Out of 10 crystals of space group P-3m1 that contain arsenic, I wanted one whose volume per atom came to 20.661 Å³ within 0.600 Å³. I ran r2SCAN calculations in GPAW, one candidate after another. For every candidate the mean atomic mass was already available, as listed below.

```
candidate	mean atomic mass (u)
SrMg2As2	57
BaCd2As2	102
As2O3	40
SrCd2As2	92
V4AsPC2	42
CaBe2As2	42
SrCu2As2	73
In3AsP2	80
CaZn2As2	64
SrZn2As2	74
```

I relied on a trend seen in earlier results for crystals of space group P-3m1 that contain arsenic: a higher mean atomic mass mostly came with a larger volume per atom.

The search began with SrZn2As2, for which I got 22.360 Å³. Since the value was too high, I went for CaZn2As2, with a lower mean atomic mass of 64 u. It came out at 20.821 Å³. The answer was CaZn2As2, at 20.821 Å³ against a target of 20.661 Å³, found after two runs.